## The density of TiRuTe (half-Heusler) as a function of biaxial strain in the (111) plane

Using PET-OMAD-S in UPET 0.3.1, I searched for the biaxial strain in the (111) plane that brings the density of TiRuTe (half-Heusler) to 8.092 g/cm³, within 0.020 g/cm³. The settings are limited to 0, +1.5, +3 and +4.5 %, so any run has to use one of them.

I began with a run at 0 % and got 8.191 g/cm³.

At this point the result was too high. It is known that stretching a crystal usually lowers its density, and that told me which side to search on. The next setting was +3 %, with a result of 7.982 g/cm³.

A linear estimate from the last two runs points to about +1.4 %. I used +1.5 %, the closest available setting, and it gave 8.101 g/cm³.

Since this lies within the tolerance, no further runs were needed. The search took three runs in total.